Using PBEsol in Quantum ESPRESSO 7.5, I calculate the surface energy of one candidate at a time until one of 14 films that contain strontium reaches 0.24 J/m², within 0.05 J/m².

From earlier calculations I already know the mean nearest-neighbour distance of each candidate:

```
candidate        crystal structure    film  mean nearest-neighbour distance (Å)
SrMoSnO6(11-20)               P312   5.3 Å                                1.918
Sr2CN2Cl2(100)                C2/m  14.3 Å                                2.056
BaSrZrTiO6(100)                I-4   5.7 Å                                2.016
SrNiCuAs2(100)               I-4m2   6.2 Å                                2.492
SrZrO3(001)                   Pnma   8.6 Å                                2.111
BaSrZr2O6(100)               I-42m  11.6 Å                                2.137
CsSrCl3(110)                  Cmcm   8.3 Å                                2.879
BaSrI2F2(11-20)               R-3m   6.4 Å                                2.820
SrCaF4(11-20)                 R-3m   7.9 Å                                2.313
SrCa3O4(010)                  C2/m   5.2 Å                                2.316
SrFeCuO3(010)                 Amm2   3.9 Å                                1.930
SrBrF(100)                  P4/nmm   4.2 Å                                2.619
SrF2(111)                 fluorite  16.6 Å                                2.478
SrB6(311)                    Pm-3m   6.3 Å                                1.830
```

Among films that contain strontium, a larger mean nearest-neighbour distance mostly goes with a lower surface energy, as earlier results show. This tells me which candidate to try.

The first candidate is SrNiCuAs2(100). Its surface energy comes out as 1.04 J/m². The result lies above the target. Next I take CsSrCl3(110), with a larger mean nearest-neighbour distance of 2.879 Å, and obtain 0.27 J/m². With this crystal I have found the one with 0.24 J/m², after two runs in all.